This entry searches 9 crystals that contain oxygen for one with a Young's modulus of 49.5 GPa, within 6.0 GPa. Candidates are calculated one by one with MACE-MPA-0+D3(BJ) in MACE. Known volume per atom, taken from earlier calculations, per candidate:

```
candidate,volume per atom (Å³)
ZnCdSnO4 (Pmma),13.103
HfIn2SiO7 (Cm),13.775
GaP3O9 (Cc),12.180
Hf3TiO8 (P-43m),10.708
Lu2GaInO6 (R3),12.319
ZrHfGe2O8 (Cmm2),11.113
Zn2Al2CdO6 (R3m),11.268
ScTaSi2O8 (I-4m2),10.583
ZnAg2SiSO3 (Pc),14.485
```

For crystals that contain oxygen, earlier results indicate that the Young's modulus is mostly lower where the volume per atom is larger. The search uses this to decide which candidate to try.

Lu2GaInO6 is calculated first. It gives 178.7 GPa.

Too high, so the search moves to a larger volume per atom. ZnAg2SiSO3 has 14.485 Å³ and gives 48.0 GPa.

That matches 49.5 GPa. Search done after two runs.